The task is to find, among 12 crystals that contain selenium, a crystal whose minimum direct gap is 0.86 eV, within 0.03 eV. Each candidate is calculated in turn with HSE06 as implemented in VASP 6.6.1. The geometries were taken from a preceding relaxation with PBE+D3(BJ). Each candidate's mean atomic mass is available beforehand and is shown below.

| candidate | structure | mean atomic mass (u) |
|---|---|---|
| GaInSeS | R3m | 73.9 |
| GaSe | P6_3mc | 74.3 |
| InBiTeSe2 | R3m | 121.9 |
| ZrTiSeS5 | Pm | 47.3 |
| GaInSe2 | P-3m1 | 85.6 |
| In2SeS | P6_3mc | 85.2 |
| W3MoTe3Se5 | Pm | 118.8 |
| Sn3Se4S2 | P-3m1 | 81.8 |
| W2SeS3 | Pmn2_1 | 90.5 |
| ScBiSb2Te3Se3 | Pm | 111.7 |
| PtSn2Se2S4 | P3m1 | 79.9 |
| Mg3H4Se5 | P-3m1 | 39.3 |

Among crystals that contain selenium, a higher mean atomic mass has mostly gone together with a smaller minimum direct gap in earlier results, and the choice of candidates is guided by this. A first calculation for PtSn2Se2S4 yields 1.89 eV. The result lies above the target. Moving to a higher mean atomic mass, we calculate W3MoTe3Se5 (mean atomic mass 118.8 u) and find 1.15 eV. This is too high, so a crystal with a higher mean atomic mass comes next: InBiTeSe2, whose mean atomic mass is 121.9 u. It gives 0.87 eV. The search thus ends with this crystal, which meets the target within the tolerance.